Among 10 crystals that contain boron, we are looking for a formation energy of −0.46 eV/atom, within 0.04 eV/atom, calculating one candidate after another with r2SCAN+rVV10 in VASP.

Each candidate's mean atomic mass is known in advance, and the list is below.

```
candidate       mean atomic mass (u)
LaB6 (Pm-3m)                    29.1
BP (P6_3/mmc)                   20.9
B2O3 (R-3c)                     13.9
GaBN2 (Pmm2)                    27.1
GaBN2 (Aem2)                    27.1
GaBAs2 (Aem2)                   57.6
TaBC2 (P6_3mc)                  53.9
InBN2 (Pmm2)                    38.4
GaBP2 (Aem2)                    35.6
MgB (P6_3/mmc)                  17.6
```

Among crystals that contain boron, a higher mean atomic mass has mostly gone with a higher formation energy in earlier results, so that is our guide here.

The search opens with GaBP2. Its formation energy is 0.03 eV/atom. That is too high, so we moved to a crystal with a lower mean atomic mass: GaBN2 (Aem2), at 27.1 u. It gives −0.77 eV/atom. The straight line through the last two results reaches the target at a mean atomic mass of about 30.4 u, so LaB6, with 29.1 u, is next. It comes out at −0.63 eV/atom. We are stopping the search at this point. Based on what we have computed and on the rule we followed, the wanted mean atomic mass lies somewhere between 29.1 u and 35.6 u. None of the candidates still untried sits in that interval. For the record, LaB6's value of −0.63 eV/atom was the closest we got.